For ReWMo2S8 (Pmm2), the strain along [010] under uniaxial stress is varied until the transverse strain reaches 0.078 %, within 0.020 %. Each value comes from rev-vdW-DF2 in VASP. Runs are only possible at the settings -2.4, -1.2, +1.2 and +2.4 %.

The first run, at +2.4 %, gives −0.126 %. So far the result is too low. It is known that a crystal that is stretched in one direction usually shrinks across it, so −1.2 % is the next setting to try. It gives 0.079 %.

The result lies within the tolerance, and the search ends after two runs. An interpolation between the runs puts the exact value of 0.078 % at about −1.18 %.